### Finding the biaxial strain in the (001) plane that gives CaTe (rock salt) a set density

At which biaxial strain in the (001) plane does the density of CaTe (rock salt) come to 5.01 g/cm³, within 0.02 g/cm³? We find out with PBEsol+D3(BJ) in GPAW. We restrict the search to the settings we can compute, which are -3.6, -2.4, -1.2 and 0 %.

We begin with 0 %. This gives 4.68 g/cm³.

Here stretching a crystal usually lowers its density. Our result is too low, so -2.4 % is the sensible next step. It yields 4.89 g/cm³.

A straight line through the last two runs reaches the target at about -3.8 %. The nearest available setting is -3.6 %. It gives 5.00 g/cm³.

We are within the tolerance now, and the search stops after three runs.